The task is to find the pressure at which the volume per atom of ScAl3 (Cu3Au type) reaches 15.2 Å³, within 0.1 Å³. PBEsol calculations in SIESTA 5.4.2 provide the answer. The available runs cover 0, 5, 10, 15 and 20 GPa and no settings in between.

At 15 GPa, the first run yields 14.8 Å³. The current result is too low, and pressure lowers the volume per atom. The search therefore tries 5 GPa next and obtains 16.1 Å³. From the last two runs, a linear estimate gives about 11.9 GPa. The closest setting is 10 GPa, and it gives 15.4 Å³. This search ends without a qualifying setting. The neighbouring settings 10 GPa and 15 GPa bracket the target of 15.2 Å³, and neither falls within the tolerance. The closest result belongs to 10 GPa, at 15.4 Å³. Linear interpolation between the two results gives about 11.7 GPa for the target.